The goal is the pressure at which LaWN3 (P4mm) has a density of 9.63 g/cm³, to within 0.02 g/cm³. Runs use PBEsol in the unnamed code. Runs are only possible at the settings 0, 0.3, 0.7, 1.5, 3, 5 and 7.5 GPa.

The first run, at 0 GPa, gives 9.46 g/cm³.

The current result is too low, and pressure raises the density. The search therefore moves to 0.7 GPa and obtains 9.50 g/cm³.

The last two runs, joined by a straight line, point to about 2.98 GPa. The closest setting we can use is 3 GPa, giving 9.63 g/cm³.

With this result inside the tolerance, the search is complete.